Which of 12 crystals of space group P6_3/mmc has an effective hole mass of 1.211 mₑ, within 0.100 mₑ? To find out, we calculate the effective hole mass with PBEsol in Quantum ESPRESSO for one candidate after another. For each candidate, the band gap from earlier calculations is as follows.

```
candidate	band gap (eV)
Li3As	0.55
Cs3AuSe	1.82
ScZn2InO5	1.63
NaLiS2	0.82
Li3Sb	0.40
Li3N	1.21
Cs3AuTe	2.00
PbS	1.28
ScN	0.34
LiBC	0.78
Cs3AuS	1.81
CrBeN2	0.50
```

Earlier results for crystals of space group P6_3/mmc show that those with a larger band gap mostly have a larger effective hole mass. This guides the choice of the next candidate.

1. Starting with LiBC, we obtain 0.601 mₑ.
2. The value lies below the target. The next candidate, Li3N, has a larger band gap of 1.21 eV and yields 1.146 mₑ.

This is the crystal we were looking for, and the search ends here.